### Finding the strain along [001] under uniaxial stress at which B4AsP3 (I-42m) reaches a chosen band gap

Calculations with G0W0@HSE06 in VASP 6.6.1 are used to find out which strain along [001] under uniaxial stress brings the band gap of B4AsP3 (I-42m) to 1.96 eV, to within 0.03 eV. Before these calculations, the crystal structures were relaxed with PBEsol, which is another method. Calculations can only be carried out at the following settings: -3, -2, -1 and 0 %.

The search starts at 0 %, where the result is 2.14 eV. Since the first result was too high and it came from the setting at the very end of the range, the search had to move in the only direction left. This led to -1 %, which gave 1.97 eV. This result is close enough to the target of 1.96 eV, and the search stops after two runs.